Among 9 crystals of space group P-43m, the task is to identify a crystal whose band gap equals 3.45 eV within 0.10 eV. Each candidate in turn is calculated with rev-vdW-DF2 in CP2K.

For each candidate, the formation energy is already known from earlier calculations. These values are listed below.

| candidate | formation energy (eV/atom) |
|---|---|
| LiAuSb | −0.1505 |
| Mg3HgSe4 | −0.9267 |
| Ti4Pd3PtGe4 | −0.6517 |
| Ta3SiGe4 | 0.9181 |
| Al4Sb3N | −0.2150 |
| MgZn3Se4 | −0.8122 |
| AlB3N4 | −1.1516 |
| Ti3SiGe4 | 0.4364 |
| Ga3InSb4 | −0.0979 |

Among crystals of space group P-43m, earlier results show that those with a higher formation energy mostly have a smaller band gap. This trend guided the choice of candidates.

1. Starting with Ti4Pd3PtGe4, the calculated band gap is 0.68 eV.
2. The value falls short of the target, and the search therefore moves to a lower formation energy. For AlB3N4, with a formation energy of −1.1516 eV/atom, the result is 3.70 eV.
3. The last two results define a straight line that reaches the target at a formation energy of about −1.1102 eV/atom. Of the candidates not yet calculated, Mg3HgSe4 (−0.9267 eV/atom) is closest, and its result is 1.16 eV.

At this point the search comes to an end without a match. Taken together, the results so far and the rule that guided the search place the wanted crystal at a formation energy between −1.1516 eV/atom and −0.9267 eV/atom, yet none of the candidates not yet tried falls in that interval. The closest result was that of AlB3N4, at 3.70 eV.